From 8 crystals that contain titanium, a crystal is to be identified whose effective electron mass is 0.64 mₑ, within 0.05 mₑ. The effective electron mass is obtained one candidate at a time from optB88-vdW calculations in SIESTA. Prior to the calculations, each crystal structure had been relaxed with r2SCAN.

The minimum direct gap of each candidate is known from earlier calculations and is listed below.

```
candidate   structure  minimum direct gap (eV)
HfTi3O8         P-42m                      2.5
Lu4Ti3O12         R-3                      2.7
TiSi2GeO8          P3                      4.4
SrTiAl2O6         R32                      1.9
Ba2SrTi3O9         Cm                      2.4
Ba3ZrTi2O9     P4/mmm                      2.0
BaCaTi2O6       Fm-3m                      1.8
Ba3HfTi2O9       Amm2                      2.9
```

Among crystals that contain titanium, a larger minimum direct gap has in earlier results mostly gone with a larger effective electron mass, and the search is guided accordingly.

The first crystal calculated is TiSi2GeO8, with a result of 3.06 mₑ. Since the value is too high, a candidate with a smaller minimum direct gap is chosen, namely Ba3ZrTi2O9 (2.0 eV). The calculation gives 0.65 mₑ. The result matches the target of 0.64 mₑ within the tolerance, so this crystal is the one looked for, found after two runs.